Identifying a crystal with the target minimum direct gap among crystals of 5 elements

The aim is to find, among 9 crystals of 5 elements, a crystal whose minimum direct gap is within 0.100 eV of 1.442 eV. Each candidate is calculated in turn with HSEsol in the unnamed code. Prior to these calculations, the structures were relaxed with PBEsol. Each candidate's mean atomic mass, already known, is listed in the table.

| candidate | structure | mean atomic mass (u) |
|---|---|---|
| Y4AlGaIn4N10 | Pm | 53 |
| ScAlGa4In2S12 | P1 | 48 |
| BaSrZn2S2O2 | Amm2 | 56 |
| ScAlGa4In2O12 | P1 | 39 |
| Al2GaInBN5 | R3m | 32 |
| Li2H6SeSO10 | P1 | 15 |
| NaLi2Sc3N3Cl3 | Cm | 27 |
| ScAlGa4In2Se12 | P1 | 76 |
| Al2GaInBP5 | R3m | 40 |

Previous results for crystals of 5 elements link a higher mean atomic mass mostly to a smaller minimum direct gap, and the choice is based on this. Li2H6SeSO10 comes first and gives 6.062 eV. Since the result is too high, we turn to a higher mean atomic mass and take BaSrZn2S2O2 (56 u). It gives 3.663 eV. Being too high, the result calls for a higher mean atomic mass. ScAlGa4In2Se12, with 76 u, gives 1.466 eV. This result is within tolerance of the target, so this is the crystal sought.